**Choosing from crystals that contain indium by minimum direct gap**

I looked for a crystal among 16 crystals that contain indium with a minimum direct gap of 1.278 eV within 0.100 eV, calculating one candidate at a time with PBE in GPAW 26.7.0. These values rest on structures relaxed with PBEsol. The table gives the known mean atomic mass of each candidate.

| candidate | mean atomic mass (u) |
|---|---|
| AlGaIn2O6 (P-6m2) | 42.2 |
| Y2ScInN4 (P2/m) | 49.2 |
| ScInN2 (R-3m) | 46.9 |
| InAlN2 (P4/mmm) | 42.5 |
| In2Sb2Te3S3 (Cm) | 95.2 |
| Sc3InO6 (R-3) | 34.6 |
| ScAlGa4In2O12 (P1) | 38.6 |
| AlIn3N4 (Cm) | 53.4 |
| GaInN2 (R3m) | 53.1 |
| SrIn2P2 (P6_3/mmc) | 75.8 |
| Al3InO6 (R3) | 29.2 |
| ZnIn2GeO6 (I4/m) | 46.4 |
| AlGaIn4P6 (Cm) | 61.8 |
| AlInAsP (Cc) | 61.9 |
| AlIn3As4 (Cm) | 83.9 |
| InHF2 (P4/mmm) | 38.5 |

Earlier results for crystals that contain indium point to a rule that holds for most of them: a higher mean atomic mass goes with a smaller minimum direct gap. The candidates were picked on that basis.

AlIn3As4 comes first. The calculation gives 0.216 eV. The value is too low, so a lower mean atomic mass is needed. AlInAsP, at 61.9 u, gives 1.290 eV. That meets the target of 1.278 eV, and the search stops after two runs.